The aim is to find the pressure at which the density of CdS (zinc blende) comes to 5.230 g/cm³, within 0.010 g/cm³. Calculations with LDA in SIESTA are used for this. Calculations are possible at 0, 1, 2 and 4 GPa and at no other settings.

At 2 GPa, the first calculation yields 5.103 g/cm³.

It is known that pressure raises the density. With the current value too low, this points to 4 GPa as the next setting, which gives 5.232 g/cm³.

This is within the tolerance, and the search ends here.

By interpolation between the runs, the exact value of 5.230 g/cm³ corresponds to about 3.97 GPa.